Searching crystals of space group Pmmm for a target density

Which of 9 crystals of space group Pmmm has a density of 11.22 g/cm³, within 0.20 g/cm³? The density is determined for one candidate at a time with UPET using PET-OMat-S. The following table records the mean atomic mass, already known for every candidate.

| candidate | mean atomic mass (u) |
|---|---|
| LaYRu6Si4 | 78.9 |
| Fe3Ni4Hg | 75.4 |
| MnCo3 | 57.9 |
| Mn2PdPt | 102.8 |
| LiLaSnP2 | 65.3 |
| Fe2Ni4PdPt | 81.0 |
| NiRhRu2 | 90.9 |
| Co2Ni3Pt3 | 109.9 |
| ZrHfTi2Si4 | 59.7 |

Earlier results for crystals of space group Pmmm show that those with a higher mean atomic mass mostly have a higher density, and this trend guided the choice of candidates. Fe2Ni4PdPt is taken as the first candidate and yields 10.88 g/cm³. Since the target is undershot, the next candidate is Mn2PdPt, whose mean atomic mass is higher at 102.8 u, and it returns 11.31 g/cm³. The crystal thus satisfies the requirement, and the search concluded after two runs.